At which pressure does the lattice parameter b of CsKCr4As4 (C2/m) reach 3.7721 Å, within 0.0020 Å? Calculations with PBE in SIESTA 5.4.2 answer the question. Calculations are available only at 0, 1, 2, 3 and 4 GPa.

At 0 GPa, the first calculation gives 3.8070 Å. The value found up to this point is too high. Pressure usually shortens the lattice parameters, so the search moves to 1 GPa, where the result is 3.7958 Å.

A linear estimate from the two latest runs gives about 3.1 GPa. Running at 3 GPa, the closest available setting, yields 3.7804 Å. The last two runs, joined by a straight line, point to about 4.1 GPa. The nearest setting on offer is 4 GPa. It gives 3.7722 Å. That is close enough to the target of 3.7721 Å, and the search stops here.